We want the share of Cd replaced by Ba at which CdO (rock salt) has a mean nearest-neighbour distance of 2.6659 Å, to within 0.0200 Å, and we find it with LDA calculations in Quantum ESPRESSO. Results can be obtained for 0, 25, 50, 75 and 100 % and nothing in between.

To begin with, a run at 25 % gives 2.4491 Å. Since the result falls short and one run says nothing about the direction, we try 0 %, which gives 2.3243 Å. The linear estimate from the last two runs is about 68 %. The nearest setting to that is 75 %, and the run there gives 2.6522 Å. This is close enough to the target of 2.6659 Å, and the search stops.